Calculations in MACE 0.3.16 with MACE-MPA-0 give the minimum optical phonon frequency of one candidate at a time. The search covers 8 crystals of space group C2. The target is 33.05 cm⁻¹, within 3.00 cm⁻¹.

Below is the bulk modulus of each candidate, taken from earlier calculations.

```
candidate    bulk modulus (GPa)
SiGe2SnO8                    16
Ta2NbSi3Ge3                 211
Al2B3As5                     83
In4B2Sb3As3                  53
LaYSi2O7                    121
MgZn4CdSe6                   51
Si3Ge2O10                    16
SrAg4PbO4                    35
```

We can use a trend here. Earlier results for crystals of space group C2 show that the minimum optical phonon frequency is mostly higher where the bulk modulus is higher. This points to the next candidate.

Candidate one is LaYSi2O7. Its calculated minimum optical phonon frequency is 69.74 cm⁻¹. The value is above the target. Next is SrAg4PbO4, with a lower bulk modulus of 35 GPa. It gives 34.07 cm⁻¹. It meets the tolerance. This crystal is the answer, found after two runs.